# Adjusting pressure to reach a target density in GeO2 (P6_222)

Target for this search: a density of 4.1 g/cm³ for GeO2 (P6_222), within 0.1 g/cm³, set by choosing the pressure. The runs are done with PET-OMat-S+D3(BJ) in UPET. We can run the calculations at 0, 4, 8 and 12 GPa, and at no other settings.

At 0 GPa, the first result is 3.5 g/cm³. So far the result is too low. It is known that pressure raises the density. Following this, the search moves to 8 GPa and obtains 3.8 g/cm³. That step went the right way but not far enough, so the next run is at 12 GPa. It gives 4.1 g/cm³. Being within the tolerance, this result concludes the search.